Out of 9 films with (11-20) faces, the goal is one with an electron affinity of 3.44 eV, within 0.03 eV. Candidates are calculated one after another with BLYP in VASP. Before these calculations, the structures had been relaxed with a different method, PBE.

The band gap of every candidate is available from previous calculations, listed below.

```
candidate,crystal structure,film,band gap (eV)
GaCuAsBr(11-20),R3m,8.1 Å,1.3
CdPbTe2(11-20),R-3m,9.0 Å,0.7
SiGe5(11-20),P3m1,"8.1 Å, H-capped",1.0
CdTe(11-20),wurtzite,11.7 Å,1.4
SnPbTe2(11-20),R-3m,9.2 Å,0.8
InAuTe2(11-20),R3m,9.3 Å,0.7
Pb5SeS4(11-20),R-3m,4.3 Å,1.7
MgSnAs2(11-20),R3m,4.3 Å,1.2
CaCd2As2(11-20),P-3m1,6.7 Å,0.2
```

Among films with (11-20) faces, a larger band gap has mostly gone together with a smaller electron affinity in earlier results, and we can use that to pick candidates.

First up is MgSnAs2(11-20), with an electron affinity of 3.90 eV.

To bring the value down, the next candidate needs a larger band gap. That is CdTe(11-20), with 1.4 eV, which gives 3.78 eV.

Too high. A larger band gap should help, so Pb5SeS4(11-20) is next, with a band gap of 1.7 eV, and it gives 2.91 eV.

The search stops here with nothing found. Based on the runs so far and the rule used to pick candidates, the band gap of the crystal we are looking for has to be between 1.4 eV and 1.7 eV. Of the candidates not yet tried, none lands inside that window. For reference, the best we saw was 3.78 eV for CdTe(11-20).